### Search among crystals that contain boron for a given minimum direct gap

The question is which of 11 crystals that contain boron has a minimum direct gap of 0.68 eV, within 0.10 eV. The minimum direct gap is calculated for one candidate at a time with PBEsol in VASP.

The table below lists the formation energy for each candidate, taken from earlier calculations.

```
candidate  structure  formation energy (eV/atom)
Al4InBN6          Cm                       -1.04
B4PN3             Pm                       -0.68
B3SbAs2         P3m1                        0.17
ScB2N3          P3m1                       -0.82
NbBO4       I4_1/amd                       -2.72
LuBSe3          R-3c                       -0.80
Al2In3BN6       P31m                       -0.44
In2BP3         I-4m2                        0.06
B2PN          Pmn2_1                       -0.41
LiSiBO4          I-4                       -2.68
Sc2Al3BN6         Cm                       -1.35
```

For crystals that contain boron, earlier results point to a link: a higher formation energy usually comes with a smaller minimum direct gap. The search uses this as a guide. Starting with Sc2Al3BN6, the calculation gives 3.03 eV. The value lies above the target, so the search turns to a higher formation energy and takes In2BP3, at 0.06 eV/atom. This gives 0.27 eV. A straight line through the last two results puts the target at a formation energy of about -0.15 eV/atom. Of those left, B2PN comes nearest (-0.41 eV/atom), and it gives 0.62 eV. This crystal is the one the search was looking for, found after three runs.